Step by step: choosing the biaxial strain in the (100) plane for a wanted volume per atom in SiO2 (C222_1)

Our goal was a volume per atom of 15.352 Å³, within 0.060 Å³, for SiO2 (C222_1). The question was which biaxial strain in the (100) plane gave this, and we found out by calculation with PET-OMAD-S in UPET 0.3.1. We restricted ourselves to 0, +1, +2 and +3 %, because no calculations could be carried out at any other setting.

Our first run was at +2 %. It gave 16.178 Å³. At this point the value was too high. We knew that stretching a crystal usually gives it more volume, so we chose +1 % as the next setting, on the side that this pointed to. It gave 15.742 Å³.

From the last two points, a straight line gave about +0.1 % for the target. The nearest available setting was 0 %. It gave 15.377 Å³. Since this was close enough to the target of 15.352 Å³, no further runs were needed.